Setting the minimum direct gap of Si3Ge (P3m1) through the biaxial strain in the (0001) plane

This workflow searches for the biaxial strain in the (0001) plane that brings the minimum direct gap of Si3Ge (P3m1) to 1.165 eV (tolerance 0.020 eV). Each run is an r2SCAN calculation in VASP. The permitted settings are fixed at -3, -2, -1 and 0 %, and no other values can be requested.

At 0 %, the initial run yields 1.012 eV. With the first run at the limit of the range giving too low a value, the remaining settings all lie on one side of it. Of these, -1 % is taken next. The result is 1.169 eV. That is within the tolerance of the target value, and no further runs are needed.